The search covers 8 crystals that contain niobium for a maximum atomic spin moment of 0.63 μB ± 0.06 μB. Each candidate is calculated separately with WC in FLEUR MaX-R8.1. The calculations used structures previously relaxed with PBEsol.

Earlier calculations provide the following densities of states near the Fermi level for the candidates.

```
candidate    structure  DOS within 0.2 eV of the Fermi level (states/eV per atom)
NbVO4            P-4m2                                                        0.3
Nb2VN3            Immm                                                        0.6
NbZn2Fe         P4/mmm                                                        0.5
TiNbCrN3          P3m1                                                        0.4
NbMn2Al        Heusler                                                        0.8
NbFe2      cubic Laves                                                        1.3
NbVO4             Cmmm                                                        0.5
TiNbCo4          F-43m                                                        1.5
```

Earlier results for crystals that contain niobium show that those with a higher density of states near the Fermi level mostly have a smaller maximum atomic spin moment. This guides the choice of the next candidate.

Starting with NbZn2Fe, the calculated maximum atomic spin moment is 2.43 μB. TiNbCo4 follows, chosen for its higher density of states near the Fermi level of 1.5 states/eV per atom. Result: 0.00 μB. The last two results, joined by a straight line, point to a density of states near the Fermi level of about 1.2 states/eV per atom. Next is NbFe2 (1.3 states/eV per atom): 0.96 μB. The results and the guiding rule place the required density of states near the Fermi level between 1.3 states/eV per atom and 1.5 states/eV per atom, for a target of 0.63 μB. No remaining candidate has a density of states near the Fermi level in that range, so the search ends here. The nearest value obtained was 0.96 μB, for NbFe2.